We look for a crystal among 10 crystals of space group P-4m2 whose band gap is 1.434 eV, within 0.060 eV. The band gap is calculated with PBE+D3(BJ), using VASP 6.6.1, for one candidate after the other.

The formation energy of each candidate is known from earlier calculations and is listed below.

| candidate | formation energy (eV/atom) |
|---|---|
| GaAlP2 | -0.490 |
| Al2SbAs | -0.213 |
| GaAlSb2 | -0.088 |
| CuHgBr2 | -0.055 |
| GaAlN2 | -1.019 |
| LiAlI4 | -0.878 |
| GaAlAs2 | -0.358 |
| CdHgI2Br2 | -0.728 |
| CuAgCl2 | -0.292 |
| InCuTe2 | -0.064 |

In earlier results for crystals of space group P-4m2, the formation energy and the band gap mostly move in opposite directions, so a higher formation energy points to a smaller band gap. This guides the choice.

We begin with GaAlSb2. Its band gap comes out as 0.450 eV. The value lies below the target. We therefore choose a crystal with a lower formation energy, namely GaAlAs2 (-0.358 eV/atom), which gives 1.069 eV. From a linear estimate, a formation energy of about -0.517 eV/atom should hit the target. Of the remaining crystals, GaAlP2 is closest at -0.490 eV/atom, and its result is 1.582 eV. After three runs, the search ends without a match. From the results so far and the rule that guided the search, the crystal we are looking for should have a formation energy between -0.490 eV/atom and -0.358 eV/atom. However, none of the untried candidates falls in that range. The closest result was that of GaAlP2, at 1.582 eV.